Target: an electron affinity of 3.257 eV, within 0.060 eV. Candidates: 9 films with (010) faces that contain nitrogen. Each is calculated in turn with optB88-vdW, using CP2K. The crystal structures were relaxed beforehand with PBEsol.

Table: band gap for each candidate, from earlier calculations.

| candidate | crystal structure | film | band gap (eV) |
|---|---|---|---|
| Sc2AlIn2N5(010) | Imm2 | 4.5 Å | 0.99 |
| KCSN(010) | – | 13 Å, S at the surface | 4.10 |
| K4C4S3N4O(010) | – | 13 Å, O at the surface | 4.18 |
| Y4InN5(010) | Immm | 7.3 Å | 0.85 |
| YSc3InN5(010) | Imm2 | 9.2 Å | 0.77 |
| AlBN2(010) | Cm | 8.2 Å | 2.03 |
| K4SeC4S3N4(010) | – | 13 Å, Se at the surface | 3.98 |
| K4TeC4S3N4(010) | – | 13 Å, Te at the surface | 3.55 |
| Y2Sc3N5(010) | Immm | 9.3 Å | 0.18 |

In earlier results for films with (010) faces that contain nitrogen, band gaps and electron affinities mostly move in opposite directions. A larger band gap thus suggests a smaller electron affinity.

For K4C4S3N4O(010), the first candidate, the electron affinity is 1.676 eV. To raise the result, the next crystal has a smaller band gap: Y2Sc3N5(010), 0.18 eV, giving 3.410 eV. Linear estimate from the last two results: band gap about 0.53 eV. The nearest remaining candidate, YSc3InN5(010) at 0.77 eV, gives 3.278 eV. That is the crystal we were looking for, found after three runs.